So for CdS (zinc blende), we're looking for the share of S replaced by Se where the density comes out at 5.287 g/cm³, within 0.040 g/cm³. The runs are PBEsol, done in Quantum ESPRESSO. Runs are possible at 0, 25, 50, 75 and 100 %. That's the full list.

We start at 25 %. That gives 5.059 g/cm³.

That's too low. One run doesn't tell us which way to go. So we try 50 % next. It gives 5.267 g/cm³. That is inside the tolerance. We end the search after two runs.